The exercise asked at which biaxial strain in the (001) plane the density of AlCuRu2 (Pmn2_1) reached 8.83 g/cm³, within 0.02 g/cm³. Calculations with PBEsol in VASP were used to answer it. Runs could be carried out only at 0, +1.5, +3 and +4.5 %, so the search was restricted to these settings.

Starting at 0 %, we found 9.33 g/cm³.

Given a value that was too high, and given that stretching a crystal usually lowers its density, the search moved to +3 %. The calculation returned 9.02 g/cm³.

Treating the last two results as lying on a straight line gave an estimate of about +4.8 %, so the next run was made at +4.5 %, yielding 8.84 g/cm³.

This was within the tolerance of the target, and the search ended after three runs.